Using r2SCAN+D3(BJ) in GPAW 26.7.0, the band gap is calculated for one candidate after another, in order to find which of 10 crystals with the wurtzite structure reaches 2.838 eV within 0.200 eV.

For each candidate, the volume per atom has already been calculated. The values are as follows.

| candidate | volume per atom (Å³) |
|---|---|
| CdS | 24.970 |
| InAs | 27.939 |
| GeC | 11.840 |
| BN | 5.846 |
| CuS | 17.028 |
| InP | 25.313 |
| ZnS | 19.178 |
| CdTe | 34.347 |
| HgTe | 34.964 |
| MgO | 11.680 |

The choice is guided by earlier results for crystals with the wurtzite structure: where the volume per atom is larger, the band gap mostly takes a smaller value.

Starting with CdS, the calculated band gap is 1.638 eV. The value is too low. Taking ZnS next, whose volume per atom is 19.178 Å³ and thus smaller, gives 2.879 eV. The result matches the target of 2.838 eV within the tolerance, so this crystal is the one looked for, found after two runs.